## A crystal with a chosen defect formation energy among hydrogen interstitials

Candidates from a set of 10 hydrogen interstitials are calculated one at a time with r2SCAN in VASP, until one shows a defect formation energy of 0.795 eV within 0.090 eV. The table below lists the maximum shift of a host atom of each candidate from earlier calculations.

| candidate | crystal structure | defect | max. shift of a host atom (Å) |
|---|---|---|---|
| Ti5SiN8 | I-4 | H interstitial, cell of 29 atoms | 0.12 |
| Ba3HfSn2O9 | P4/mmm | H interstitial, cell of 31 atoms | 0.30 |
| Cu2O | Pn-3m | H interstitial, cell of 25 atoms | 0.15 |
| MgRuN2 | R3m | H interstitial, cell of 29 atoms | 0.24 |
| Al2GaN3 | C222 | H interstitial, cell of 25 atoms | 0.32 |
| HfC | rock salt | H interstitial, cell of 33 atoms | 0.08 |
| W2MoSi6 | C222 | H interstitial, cell of 37 atoms | 0.15 |
| Al3CuRu | I4mm | H interstitial, cell of 26 atoms | 0.28 |
| KH | rock salt | H interstitial, cell of 33 atoms | 1.14 |
| TiSi | Pnma | H interstitial, cell of 33 atoms | 0.07 |

We rely on earlier results for hydrogen interstitials, in which a larger maximum shift of a host atom mostly accompanies a higher defect formation energy, to select among the candidates.

1. The search begins with the H interstitial in W2MoSi6, which yields 2.372 eV.
2. The value exceeds the target, and we choose the H interstitial in TiSi, whose maximum shift of a host atom is smaller at 0.07 Å. It gives 0.228 eV.
3. The straight line through the last two results meets the target at a maximum shift of a host atom of about 0.09 Å, so the H interstitial in HfC, with 0.08 Å, comes next. It gives 0.841 eV.

This crystal is the one sought, and the search ends.